The question is which biaxial strain in the (100) plane gives ZrSi2O6 (C222) a mean nearest-neighbour distance of 1.6314 Å, within 0.0008 Å. Runs at several settings with rigid-ion Morse in LAMMPS 22 Jul 2025 answer it. For reference, the available settings are -4.5, -3, -1.5 and 0 %, and no others.

Starting at 0 %, the calculation gives 1.6466 Å. The value so far is too high. Since stretching a crystal usually moves its atoms apart, the next run moves to -3 %, which gives 1.6356 Å. The last two points define a straight line that meets the target at about -4.1 %. At -4.5 %, the closest available setting, the value is 1.6314 Å. With this, the target of 1.6314 Å is reached within the tolerance, and no further runs are needed.